Tuning the transverse strain of WMoO5 (I4mm) by strain along [001] under uniaxial stress

The aim is the strain along [001] under uniaxial stress that brings the transverse strain of WMoO5 (I4mm) to 0.29 % within 0.02 %. The calculations use PET-MAD-S 1.6 in UPET. Calculations are available only at -1, -0.5, +0.5 and +1 %.

Starting at +0.5 %, we obtain −0.05 %. It is known that a crystal that is stretched in one direction usually shrinks across it. As the result was too low, the search moved to −0.5 % and obtained 0.17 %.

The linear estimate from the last two runs places the target near −1.05 %. We run at −1 %, the closest available setting, and obtain 0.28 %. This result lies within the tolerance, which ends the search after three runs.